This search looked for the pressure that brought the lattice parameter a of Si3Ge2SnC2 (Cmm2) to 6.2428 Å, within 0.0070 Å, using r2SCAN calculations in VASP 6.6.1. The settings open to the runs were limited to 0, 2.5, 5 and 7.5 GPa.

The search began at 2.5 GPa, which gave 6.2886 Å. The last value was too high. The next setting, 7.5 GPa, was taken from the side indicated by the fact that pressure usually shortens the lattice parameters, and the run gave 6.1997 Å. A linear estimate from the last two runs put the target at about 5.1 GPa, so the next run was at 5 GPa, the closest setting available. It gave 6.2433 Å. Since this lay within the tolerance, the search was complete.